A worked example: screening crystals of two elements by band gap

We have 13 crystals of two elements, and we want to find one with a band gap of 5.24 eV, within 0.30 eV. The band gap is calculated with HSE06+SOC in the unnamed code, one candidate at a time. These calculations did not relax the structures themselves. The structures had already been relaxed with PBE.

The table below lists the mean atomic mass of each candidate, which is already known:

| candidate | structure | mean atomic mass (u) |
|---|---|---|
| BaF2 | fluorite | 58 |
| SiGe | zinc blende | 50 |
| GeTe | R3m | 100 |
| YbTe | rock salt | 150 |
| ZnSe | zinc blende | 72 |
| YbS | rock salt | 103 |
| ZnO | zinc blende | 41 |
| TiGe | zinc blende | 60 |
| HgF2 | fluorite | 80 |
| AlAs | zinc blende | 51 |
| ZnF2 | fluorite | 34 |
| ZnS | zinc blende | 49 |
| SrF2 | fluorite | 42 |

Let us use what is already known about crystals of two elements. For these crystals, earlier results show that a higher mean atomic mass mostly comes with a smaller band gap, and this helps us decide which candidate to try.

1. We begin the search with SiGe. The result is 1.10 eV.
2. Too low, so next comes ZnF2 with a lower mean atomic mass of 34 u, giving 5.60 eV.
3. A linear estimate from the last two results suggests a mean atomic mass of about 35 u. Among the crystals still left, ZnO is nearest, at 41 u. Its result is 2.30 eV.

The search has now run its course without finding the crystal it was looking for. Based on the results and the rule we followed, the mean atomic mass of that crystal should lie between 34 u and 41 u. The remaining candidates all lie outside this range. For reference, the closest result was that of ZnF2, at 5.60 eV.